Using PBE in GPAW 26.7.0, we calculate the band gap of 14 crystals that contain magnesium one after another until one reaches 1.89 eV within 0.07 eV. We collect the formation energy of the candidates, taken from earlier calculations, in the following table.

```
candidate       structure  formation energy (eV/atom)
MgZnSe2            P6_3mc                       −0.97
MgPtAs2               R3m                       −0.10
MgCd3S4              Amm2                       −0.85
Mg2MnB6              C2/m                       −0.14
Mg5Zn2O7             C2/m                       −2.29
Mg6Te3Se2S             Cm                       −1.07
MgHg4Te4Se            I-4                       −0.33
MgZn5Cd2Te8          P3m1                       −0.50
MgPtSb       half-Heusler                       −0.69
CaMgRh4O8           F-43m                       −1.25
MgCdHg2Se4           Pmm2                       −0.59
MgMoPb2O6           Fm-3m                       −1.77
MgPb3               P-6m2                       −0.02
Mg6TeS5              P3m1                       −1.32
```

Earlier results for crystals that contain magnesium show that those with a higher formation energy mostly have a smaller band gap, and this trend guides the choice among the candidates.

A first calculation for MgCd3S4 gives 1.46 eV. This is too low, so we turn to a crystal with a lower formation energy: Mg6Te3Se2S, with −1.07 eV/atom, gives 1.86 eV. This crystal is the one sought, and the search ends.